The search covers 13 crystals of space group P2/m, and ends when a candidate with a shear modulus of 70.34 GPa, within 8.00 GPa, is found. Each PET-OMat-S calculation is done in UPET 0.3.1.

Previously calculated values of the volume per atom are as follows for each candidate.

```
candidate   volume per atom (Å³)
Cd3Ni4Ge3                  16.08
CoNiSe4                    17.71
AlCu2Ag                    14.14
Al3CoNi2                   11.91
CsRbCdSnI6                 45.51
MnMoB8                      7.90
BaMgCd4Sb4                 30.57
Pb6TeSe2S3                 29.53
CoNi2Pt                    12.21
ZrNb7N8                    11.21
HfNb7N8                    11.17
MnCrB8                      7.27
MnWB8                       7.95
```

In earlier results for crystals of space group P2/m, those with a larger volume per atom have mostly had a lower shear modulus. This trend, which holds for crystals of space group P2/m, is used to guide the choice. The search starts with MnMoB8, which gives 217.60 GPa. The result exceeds the target, so a crystal with a larger volume per atom is needed. Pb6TeSe2S3, with 29.53 Å³, gives 23.38 GPa. The result falls short of the target, so a crystal with a smaller volume per atom is needed. Cd3Ni4Ge3, with 16.08 Å³, gives 40.37 GPa. Too low, so Al3CoNi2 is chosen next for its smaller volume per atom of 11.91 Å³. Its result is 69.53 GPa. This crystal is therefore the one that was looked for, and no further candidates need checking.